Which biaxial strain in the (0001) plane gives Ta3NbSeS7 (P3m1) a mean nearest-neighbour distance of 2.4666 Å, within 0.0020 Å? Runs with PBE+D3(BJ) in the unnamed plane-wave code are used to find it. Runs are available only at -3, -1.5, 0, +1.5 and +3 %.

Run one is at 0 % and gives 2.4769 Å. So far the result is too high. Because stretching a crystal usually moves its atoms apart, the search moved to −1.5 %. That run gave 2.4659 Å. This value lies close enough to the target of 2.4666 Å. The search is complete. The runs, interpolated, reach exactly 2.4666 Å at about −1.40 %.